We asked at which pressure the minimum direct gap of YScGa2N4 (Cm) reaches 1.370 eV, to within 0.007 eV, and answered this with PBE calculations in the unnamed code. Runs could be performed only at 0, 3, 6 and 9 GPa.

A first run at 0 GPa gives 1.316 eV. Because the first run was made at an extreme setting and its value came out too low, the search can move in one direction only. With 6 GPa, the result is 1.412 eV. The linear estimate based on the last two runs is about 3.4 GPa. At 3 GPa, the nearest setting available, the result is 1.365 eV. With this, the target of 1.370 eV is met within the tolerance, and the search is finished after three runs.